Target minimum optical phonon frequency within crystals of three elements: candidate search

Which of 13 crystals of three elements has a minimum optical phonon frequency of 142.9 cm⁻¹, within 5.0 cm⁻¹? Candidates are calculated one after another with revPBE in SIESTA. For each candidate, the volume per atom from previous calculations is shown in the table below.

```
candidate          volume per atom (Å³)
Al3SbAs2 (Imm2)                   26.32
InAlN2 (P3m1)                     13.58
TlBiS2 (R-3m)                     29.09
MnAs2O6 (P-31m)                   11.21
CuRhO2 (I4_1/amd)                 11.07
Ta3AlC (Pm-3m)                    15.92
Al2NiRh (P4/mmm)                  13.00
MgZnF4 (Cmmm)                     12.41
TaCrC2 (P4/mmm)                   10.48
TaNbN2 (Imm2)                     11.05
NaNbS2 (P6_3/mmc)                 18.55
Co2NiS4 (C2/m)                    14.67
TaNbSb2 (Imm2)                    21.97
```

Earlier results for crystals of three elements show that those with a larger volume per atom mostly have a lower minimum optical phonon frequency. This is used to guide the choice of candidates.

Al2NiRh is calculated first, giving 156.3 cm⁻¹. Since the value is too high, Co2NiS4 is calculated next for its larger volume per atom of 14.67 Å³. The result is 127.2 cm⁻¹. The linear estimate based on the last two results is a volume per atom of 13.77 Å³. InAlN2, with 13.58 Å³, is the closest candidate left, and 143.7 cm⁻¹ is obtained. With three runs made in total, this crystal is identified as the one sought.